Here we search for the share of Zr replaced by Ta that gives ZrB2 (P6/mmm) a lattice parameter a of 3.12 Å, to within 0.01 Å. The calculations are done with PBE, using GPAW. Before we look for an answer, keep in mind that calculations can only be run at a fixed set of settings, namely 0, 33.3, 66.7 and 100 %.

We begin at 33.3 %. This first run gives 3.14 Å. This is too high. From one run alone we cannot tell which way to move, so a second run is made at 66.7 %. It gives 3.12 Å. This is within the tolerance, so we stop. In total the search needed two runs.